Target: a Young's modulus of 242.5 GPa, within 7.0 GPa. Candidates: 15 crystals that contain strontium. Each is calculated in turn with MACE-MPA-0 in MACE. The table below gives the formation energy of every candidate. These values come from earlier calculations.

| candidate | structure | formation energy (eV/atom) |
|---|---|---|
| Sr3CaZn2N4 | Amm2 | -0.63 |
| SrCaNb2O6 | Fm-3m | -2.86 |
| Sr2AlBiO6 | P4/mmm | -2.32 |
| SrTiSnPbO6 | P4_2/mmc | -2.40 |
| SrHf2SnO6 | P4/mmm | -3.05 |
| SrSi2Ge2 | P-3m1 | -0.12 |
| KSrNb2O6 | P4/mmm | -2.79 |
| SrCaZr2O6 | Cmmm | -3.35 |
| SrCaSn2O6 | Pmm2 | -2.30 |
| Sr3Pt2O7 | C2/m | -1.78 |
| Sr3ZrTiRuO9 | P3m1 | -2.86 |
| BaSr3Hg2Bi4 | Cm | -0.67 |
| SrCaHf2O6 | Fm-3m | -3.46 |
| NaSr2BrO6 | Fm-3m | -1.54 |
| SrLi8CdB4O12 | P2/m | -2.40 |

For crystals that contain strontium, earlier results indicate that the Young's modulus is mostly lower where the formation energy is higher. The search uses this to decide which candidate to try. First candidate: NaSr2BrO6, with 128.5 GPa. That is too low. So the next candidate has a lower formation energy: SrCaZr2O6, with -3.35 eV/atom. It gives 215.9 GPa. This is too low. The next candidate is SrCaHf2O6, whose formation energy is lower, at -3.46 eV/atom. It gives 238.1 GPa. This is the one that was looked for, with the target of 242.5 GPa met.